## Determination of the strain along [100] under uniaxial stress that gives La2LuYO6 (Pm) a specified transverse strain

The question considered here is the strain along [100] under uniaxial stress at which La2LuYO6 (Pm) attains a transverse strain of 0.76 %, with a tolerance of 0.08 %. Calculations with PBE, carried out in VASP, are used to answer it. Calculations are available only at -3, -1.5, +1.5 and +3 %.

A first calculation at +3 % yields −0.70 %. A crystal that is stretched in one direction usually shrinks across it, as is known. As the value so far is too low, the search continues with +1.5 %, which produces −0.37 %. A straight line through the two most recent results suggests the target near −3.6 %. The closest available setting is at −3 %, and there the value is 0.81 %. This satisfies the tolerance. The search therefore ends, having required three runs in total.

All runs are listed in the following table in the order of their execution.

| strain (%) | transverse strain (%) |
|---|---|
| 3 | −0.70 |
| 1.5 | −0.37 |
| −3 | 0.81 |